### What biaxial strain in the (001) plane gives Hg4TeS3 (I-42m) the density we want?

The aim is to find the biaxial strain in the (001) plane that gives Hg4TeS3 (I-42m) a density of 7.813 g/cm³, within 0.010 g/cm³. This is worked out with a series of calculations using Stillinger-Weber in LAMMPS 22 Jul 2025. The choice is limited to the settings that can actually be calculated, namely -1.2, 0, +1.2 and +2.4 %.

We start at -1.2 % and get 7.950 g/cm³. With the current value too high, we can use a simple physical fact. Stretching a crystal usually lowers its density. Following this, the search moves to 0 % and obtains 7.877 g/cm³. On a straight line through the last two points, the target sits at about +1.1 %. The closest setting available is +1.2 %, with a result of 7.808 g/cm³. That is within the tolerance, so the search ends here after three runs.

Here is the full list of runs, set out in the order in which they were made.

| strain (%) | density (g/cm³) |
|---|---|
| -1.2 | 7.950 |
| 0 | 7.877 |
| 1.2 | 7.808 |